NiSi2 (fluorite): strain normal to the plane against biaxial strain in the (111) plane

This run series determines the biaxial strain in the (111) plane at which the strain normal to the plane of NiSi2 (fluorite) reaches −2.8 %, within 0.3 %. Each run is a SevenNet-l3i5 calculation in SevenNet. The available settings are limited to -2, -1, +1 and +2 %.

The starting setting is −1 %. The calculated value there is 1.5 %. The current value is too high. It is known that a crystal that is stretched in a plane usually gets thinner across it. The search therefore moves to +1 %, which gives −1.5 %. A linear estimate from the last two runs puts the target near +1.9 %. The closest setting that can be used is +2 %. It gives −2.8 %. The result is close enough to the target. The search finishes after three runs.